### Screening of crystals that contain molybdenum for a chosen effective electron mass

Using Elk with LDA, effective electron mass is calculated candidate by candidate to find which of 8 crystals that contain molybdenum reaches 0.699 mₑ within 0.008 mₑ. Geometry relaxation had been carried out with PBE+D3(BJ) before these calculations.

Previously calculated values of the band gap for all candidates are collected in the table that follows.

| candidate | band gap (eV) |
|---|---|
| Mo2TeSe2S (R3m) | 0.3 |
| WMoTe4 (P-6m2) | 0.6 |
| WMoTeS3 (P3m1) | 0.4 |
| MoS2 (P6_3/mmc) | 0.7 |
| MoSe2 (P6_3/mmc) | 0.7 |
| MoTeSe (R3m) | 0.5 |
| WMoSe4 (P-6m2) | 0.7 |
| WMoTe2Se2 (P-6m2) | 0.6 |

Within crystals that contain molybdenum, previous results link a larger band gap mostly to a smaller effective electron mass. The next candidate is chosen with this in mind.

The calculation for WMoSe4 comes first and returns 0.482 mₑ.

A smaller band gap is needed, and WMoTeS3 (0.4 eV) is calculated next, returning 0.553 mₑ.

Since the value is too low, Mo2TeSe2S is tried next, having a smaller band gap of 0.3 eV. It yields 0.691 mₑ.

With this, the crystal sought is found after three runs.